### A target formation energy among crystals that contain mercury

Calculations with LDA in SIESTA 5.4.2 are used to find which of 11 crystals that contain mercury reaches a formation energy of −0.59 eV/atom, within 0.02 eV/atom. We go through the candidates one by one.

For every candidate, the mean nearest-neighbour distance is already known from earlier calculations. Here they are.

```
candidate           mean nearest-neighbour distance (Å)
ZnHgTeSe (P3m1)                                    2.56
InHgO (P4/mmm)                                     2.37
MgHgPd2O4 (C2/m)                                   1.95
HgPbSeS (P3m1)                                     2.64
HgSnS2 (R-3m)                                      2.76
Ag2HgSiTe4 (I-42m)                                 2.61
Cd2HgSeS2 (P3m1)                                   2.52
Hg2PbTe2Se (Imm2)                                  2.79
Hg2TeS (R-3m)                                      2.80
ZnHgS2 (R3m)                                       2.36
MgHg2AsP (P3m1)                                    2.68
```

Among crystals that contain mercury, a larger mean nearest-neighbour distance has mostly gone with a higher formation energy in earlier results. This helps us decide which candidate to try. The first candidate is HgSnS2, which gives −0.42 eV/atom. We are above the target, so the next crystal should have a smaller mean nearest-neighbour distance. Ag2HgSiTe4 fits, with 2.61 Å, and gives 0.04 eV/atom. With Ag2HgSiTe4 we moved away from the target, not toward it. The mean nearest-neighbour distance is a guide, not a rule, so the search continues. We are above the target, so the next crystal should have a smaller mean nearest-neighbour distance. MgHgPd2O4 fits, with 1.95 Å, and gives −1.05 eV/atom. The result falls short of the target. So we look for a larger mean nearest-neighbour distance and take ZnHgS2, with 2.36 Å. Its result is −0.58 eV/atom. This is within the tolerance of the target, so this crystal is the one we were looking for.